At which share of S replaced by Se does the volume per atom of WS2 (R3m) reach 18.5 Å³, within 0.1 Å³? We answer this with rev-vdW-DF2 calculations in Quantum ESPRESSO 7.5. Calculations can be done at 0, 16.7, 50, 83.3 and 100 % only.

We start at 83.3 %. The result is 20.2 Å³.

This lies above the target. A second setting, 100 %, is tried to find the direction. The result is 20.7 Å³.

Drawing a straight line through the last two results gives about 27 %. At 16.7 %, the nearest setting, the result is 18.5 Å³.

The target is met within the tolerance, and the search is complete.